Find the biaxial strain in the (11-20) plane at which ZnTe (wurtzite) has a mean nearest-neighbour distance of 2.6327 Å, within 0.0010 Å. The runs use PBEsol+D3(BJ) in SIESTA 5.4.2. The search is restricted to 0, +1, +2 and +3 %, since no other settings can be run.

We begin at 0 % and obtain 2.6231 Å. Because stretching a crystal usually moves its atoms apart, a result that is too low calls for +2 % next. It gives 2.6365 Å. A straight line through the last two runs reaches the target at about +1.4 %. The nearest available setting is +1 %, which gives 2.6295 Å. Neither +1 % nor +2 % is within the tolerance, although 2.6327 Å lies between their results. Of the two, +1 % is closer, with 2.6295 Å. Straight-line interpolation puts the target at about +1.5 %.